**Determination of the pressure required for a given lattice parameter c of Ti2Sn (P6_3/mmc)**

Calculations with PET-OMat-S, carried out in UPET, are used to find the pressure at which Ti2Sn (P6_3/mmc) has a lattice parameter c of 5.50 Å, to within 0.01 Å. At settings other than 0, 2.5, 5, 7.5 and 10 GPa, no runs could be done.

A first run is made at 0 GPa. It gives 5.64 Å. The current result is too high, and pressure usually shortens the lattice parameters. This fixes the side on which the next setting is chosen. At 5 GPa the calculation gives 5.56 Å. The last step went in the right direction but not far enough. The next run is at 10 GPa, further along, and gives 5.49 Å. The result therefore agrees with the target of 5.50 Å within the tolerance, and no further run is needed.

For reference, the complete sequence of runs is given below.

```
pressure (GPa)  c (Å)
0                5.64
5                5.56
10               5.49
```